This section searches 12 films with (0001) faces for an ionisation energy of 5.52 eV, within 0.10 eV. Each candidate is calculated in turn with PBE in VASP. The table shows the band gap for each candidate. These values were obtained in earlier calculations.

\begin{tabular}{lrrr}
\hline
candidate & crystal structure & film & band gap (eV) \\
\hline
Lu2O3(0001) & P-3m1 & 5.8 Å & 3.606 \\
Ga2O3(0001) & R-3c & 6.8 Å & 2.838 \\
Y2O3(0001) & R-3c & 12.7 Å & 2.235 \\
HfC(0001) & P6\_3/mmc & 11.6 Å & 0.356 \\
CaMg2Sb2(0001) & P-3m1 & 7.6 Å & 1.466 \\
Al2O3(0001) & R-3c & 8.8 Å & 4.676 \\
GeO2(0001) & P3\_121 & 11.6 Å & 3.270 \\
GdH3O3(0001) & P6\_3/m & 3.6 Å & 3.892 \\
Ga3InO6(0001) & – & 9 Å, In at the surface & 1.660 \\
Si(0001) & P6\_3/mmc & 6.4 Å, H-capped & 1.220 \\
SrZnCdP2(0001) & – & 15 Å, Zn at the surface & 0.480 \\
Rh4Ir2S9(0001) & – & 8 Å, Ir at the surface & 0.149 \\
\hline
\end{tabular}

Within films with (0001) faces, the ionisation energy is mostly higher where the band gap is larger. This rule from earlier results directs the search.

The first candidate is Y2O3(0001). Its ionisation energy comes out as 3.43 eV. Too low a value calls for a larger band gap. The next candidate is Al2O3(0001), at 4.676 eV. The result is 6.52 eV. A straight line through the last two results puts the target at a band gap of about 3.886 eV. Among the remaining candidates, GdH3O3(0001) comes nearest, at 3.892 eV. It gives 5.45 eV. The target of 5.52 eV is reached within the tolerance. This crystal is the answer, found after three runs.